### Screening sheets that contain selenium for a target electron affinity

Target: an electron affinity of 5.285 eV, within 0.040 eV. Candidates: 9 sheets that contain selenium. Method: rVV10 in VASP, one candidate at a time. Before these calculations, all structures had been relaxed with PBE+D3(BJ). For each candidate, the band gap is known from earlier calculations. The table shows these values.

| candidate | form | band gap (eV) |
|---|---|---|
| Hf2SeS3 | 2 layers | 0.76 |
| GaInSe2 | single layer | 1.63 |
| Hf3SeS5 | 2 layers | 0.87 |
| Sn3Se2S4 | single layer | 0.89 |
| HfSe2 | single layer | 0.50 |
| GaInSeS | single layer | 1.22 |
| ZnCd3Se4 | 5 layers | 0.78 |
| GeSnSe4 | single layer | 0.15 |
| MoSe2 | 2 layers | 1.05 |

The search relies on a rule for sheets that contain selenium. From earlier results, those with a larger band gap mostly show a smaller electron affinity.

First we calculate GaInSeS. The electron affinity is 4.709 eV.

Too low. We pick a candidate with a smaller band gap, Hf2SeS3 (0.76 eV). The result is 5.283 eV.

The search is complete. This is the crystal it was looking for.